Target: an in-plane stress of −2.0 GPa ± 0.3 GPa for AlIn3As2P2 (Pmm2). Setting varied: biaxial strain in the (001) plane. Method: PBE in VASP. Runs are available only at -3, -1.5, +1.5 and +3 %.

The first run, at −1.5 %, gives −1.4 GPa.

Because more stretching needs more tensile stress, a value that is too high calls for a move toward −3 %. That run gives −2.8 GPa. The search ends without a match. Results for −3 % and −1.5 %, adjacent settings, lie on either side of −2.0 GPa, both outside the tolerance. The nearest is −1.5 % at −1.4 GPa. Interpolating linearly gives about −2.1 %.